The band gap of Ga3InO6 (Cm) depends on the biaxial strain in the (001) plane. We look for the biaxial strain in the (001) plane at which it equals 1.482 eV, within 0.009 eV. All runs use PBE in Quantum ESPRESSO 7.5. Runs are possible only at the settings 0, +0.5, +1 and +1.5 %.

The first run is at 0 %. It gives 1.671 eV. The first setting lies at the end of the range. Its value is too high. So the search continues on the one side that is left, with +1 %. This gives 1.554 eV. A linear estimate from the last two runs gives about +1.62 %. The nearest setting we can use is +1.5 %. There the value is 1.481 eV. That is close enough to 1.482 eV. No further run is needed.